**Finding the biaxial strain in the (010) plane that gives Pb4Te2SeS (Pmm2) a chosen in-plane stress**

For Pb4Te2SeS (Pmm2), we want to find the biaxial strain in the (010) plane at which the in-plane stress comes to -1.18 GPa, within 0.20 GPa. We answer this with calculations using r2SCAN in VASP 6.6.1. The settings available to us are limited to -1.6, -0.8, +0.8 and +1.6 %, so the search has to stay within these values.

Our first calculation is at -1.6 %, and the result is -2.39 GPa. The value so far is too low. We know that more stretching needs more tensile stress, so the next setting should lie on the side this points to. We try -0.8 %, which gives -1.13 GPa.

This is close enough to the target of -1.18 GPa, so the search ends after two runs. An interpolation between the runs places exactly -1.18 GPa at roughly -0.832 %.